This section asks one question. What biaxial strain in the (001) plane gives WMoO6 (Pmm2) a band gap of 1.724 eV, within 0.006 eV? Runs with HSE06@PBE in GPAW 26.7.0 settle it. These calculations start from structures relaxed beforehand with PBE. We can compute results at -2.4, -1.2, 0, +1.2 and +2.4 %, and at no other setting.

The first run, at 0 %, gives 1.814 eV. This value is too high. With only one run, the direction is open. A second run at −1.2 % gives 1.837 eV. The direction was wrong. A run at +2.4 %, on the other side, gives 1.728 eV. The value falls within the tolerance. The search took three runs in all.